The task is to find, among 13 crystals of space group Fd-3m that contain oxygen, a crystal whose maximum zone-centre phonon frequency without LO shift is 1200 cm⁻¹, within 20 cm⁻¹. Each candidate is calculated in turn with PBEsol as implemented in VASP. For all candidates, the mean atomic mass is known in advance, as given in the following table.

\begin{tabular}{lr}
\hline
candidate & mean atomic mass (u) \\
\hline
Sc2Si2O7 & 23.5 \\
Nb2Hg2O7 & 63.5 \\
SnO2 & 50.2 \\
Lu2Ti2O7 & 50.7 \\
Lu2Si2O7 & 47.1 \\
RbAlO2 & 36.1 \\
SiO2 & 20.0 \\
Yb2Ti2O7 & 50.3 \\
In2Ge2O7 & 44.3 \\
GeO2 & 34.9 \\
Al2Si2O7 & 20.2 \\
CO2 & 14.7 \\
CsAlO2 & 48.0 \\
\hline
\end{tabular}

The choice of the next candidate follows a tendency seen in earlier results for crystals of space group Fd-3m that contain oxygen, where a higher mean atomic mass mostly goes with a lower maximum zone-centre phonon frequency without LO shift.

The search begins with Yb2Ti2O7. Its maximum zone-centre phonon frequency without LO shift is 791 cm⁻¹.

Since the result is too low, the next candidate should have a lower mean atomic mass. We choose CO2, with 14.7 u, and obtain 1377 cm⁻¹.

A linear estimate from the last two results places the target near a mean atomic mass of 25.5 u. The closest remaining candidate is Sc2Si2O7 (23.5 u), which yields 858 cm⁻¹.

A straight line through the last two results puts the target at a mean atomic mass of about 17.7 u. Of the crystals left, SiO2 comes nearest, with 20.0 u, and gives 1189 cm⁻¹.

This crystal matches the target of 1200 cm⁻¹ within the tolerance and is the one that was looked for.